The target is a band gap of 3.89 eV for BiPO4 (Cmcm), with a tolerance of 0.01 eV. The setting varied is the pressure. Each run uses PBEsol in VASP. Calculations are available only at 0, 3, 6 and 12 GPa.

The first run is at 0 GPa. It gives 3.76 eV.

The first run used an extreme setting. Its value was too low. Only settings on one side remain. The next run uses 6 GPa. It gives 3.84 eV.

By a straight line through the last two results, the target lies at about 9.8 GPa. Of the available settings, 12 GPa is nearest. It yields 3.89 eV.

This meets the target. At 12 GPa the value is 3.89 eV. The search took three runs.